Finding the biaxial strain in the (0001) plane at which Sc3GaO6 (R3) reaches a wanted volume per atom

At which biaxial strain in the (0001) plane does the volume per atom of Sc3GaO6 (R3) reach 11.13 Å³, within 0.02 Å³? We answer this with r2SCAN calculations in VASP 6.6.1. Runs can be performed at -2, -1, 0, +1 and +2 %, but not at any intermediate setting.

Starting at 0 %, we obtain 11.24 Å³. Because stretching a crystal usually gives it more volume, a value that is too high points toward -1 %. That run gives 11.12 Å³. That result meets the target of 11.13 Å³ within the tolerance, and we stop after two runs. By interpolation, the setting for exactly 11.13 Å³ is close to -0.92 %.